### A search among crystals that contain germanium for a given maximum atomic spin moment

One of 11 crystals that contain germanium with a maximum atomic spin moment of 2.117 μB, within a tolerance of 0.100 μB, is sought. The candidates are calculated in turn with LDA, using FLEUR. The crystal structures had been relaxed beforehand with PBEsol.

Values of the density of states near the Fermi level are available from earlier calculations for all candidates and are summarised in the following table.

| candidate | DOS within 0.2 eV of the Fermi level (states/eV per atom) |
|---|---|
| CoPdGe (P6_3/mmc) | 0.81 |
| Mn2CoNiGe2 (P-6m2) | 0.85 |
| CoWGe (P-62m) | 1.33 |
| MnCoRu2Ge2 (P3m1) | 0.50 |
| Mn2CoRhGe2 (P-6m2) | 0.75 |
| CoGe (CsCl type) | 1.01 |
| CrGe (zinc blende) | 0.52 |
| Mn3Ge (Cu3Au type) | 1.19 |
| CrCoGe (P6_3/mmc) | 1.30 |
| CrGe (P2_13) | 1.22 |
| CrCo2Ge (Heusler) | 0.77 |

In earlier results for crystals that contain germanium, the maximum atomic spin moment mostly falls as the density of states near the Fermi level rises, a higher density of states near the Fermi level going with a smaller maximum atomic spin moment. This trend guides the selection. For the first candidate, CrCoGe, the calculation gives 1.249 μB. A crystal with a lower density of states near the Fermi level is needed because the last value is too low. The choice falls on CoGe (density of states near the Fermi level 1.01 states/eV per atom), which gives 0.517 μB. The result obtained for CoGe does not follow the expected trend and moves away from the target. Hence the density of states near the Fermi level is not all that counts, and additional candidates are calculated. Since the value falls short of the target, a candidate with a lower density of states near the Fermi level is chosen, namely CrGe (zinc blende) (0.52 states/eV per atom). The calculation yields 2.063 μB. This crystal meets the target of 2.117 μB within the tolerance and is thus the one that was sought. The search required three runs.